# Finding the pressure at which HfB2 (P6/mmm) reaches a target density

The question: at which pressure does the density of HfB2 (P6/mmm) reach 11.701 g/cm³, within 0.040 g/cm³? We answer it with PBEsol calculations in VASP 6.6.1. Only 0, 2.5, 5 and 10 GPa can be used as settings.

The search begins at 0 GPa, where the value is 11.382 g/cm³. We try 5 GPa next, because the value is too low and pressure raises the density. The run gives 11.591 g/cm³.

A straight line through the last two runs reaches the target at about 7.6 GPa. The nearest available setting is 10 GPa. It gives 11.790 g/cm³. We stop here with no setting found. The results for 5 GPa and 10 GPa lie on either side of 11.701 g/cm³, and no setting lies between them. Both miss the tolerance. The closest result is 11.790 g/cm³, from 10 GPa. The target would be reached at about 7.8 GPa on a straight line.